# Tuning the transverse strain of Pt3Ru7 (Amm2) by strain along [001] under uniaxial stress

At what strain along [001] under uniaxial stress does the transverse strain of Pt3Ru7 (Amm2) reach -0.613 %, within 0.070 %? Calculations with PET-MAD-S 1.6 in UPET were used to find out. Bear in mind that we can only look at -2.4, -1.2, +1.2 and +2.4 %, since those are the settings for which runs can be done here.

The first run, at -1.2 %, gives 0.357 %. The value so far is too high. Since a crystal that is stretched in one direction usually shrinks across it, the next setting to try is +1.2 %, which gives -0.311 %.

A straight-line estimate through the last two runs lands at about +2.3 %. Since +2.4 % is the nearest available setting, that was run next, giving -0.616 %. That meets the target within the tolerance, which ends the search after three runs.